The aim of this part of the work was to locate the share of Sc replaced by Al for which the volume per atom of Sc3BiO6 (R3) equals 10.33 Å³ within a tolerance of 0.10 Å³. The calculations were carried out with PBE in Quantum ESPRESSO. Since runs are possible only at 0, 33.3, 66.7 and 100 %, the answer is restricted to these values.

At 33.3 %, the initial run gives 11.88 Å³. The value is above the target, but a single point cannot reveal which way to move, so a further calculation at 0 % was performed. It gives 12.92 Å³.

The previous step took the value further from the target, and the next calculation was therefore made at 66.7 %, on the other side. It yields 10.75 Å³. Because the value moved towards the target but fell short, we went on to 100 %, where the calculation yields 10.33 Å³. The result is thus within the tolerance, and the search concluded after four runs in total.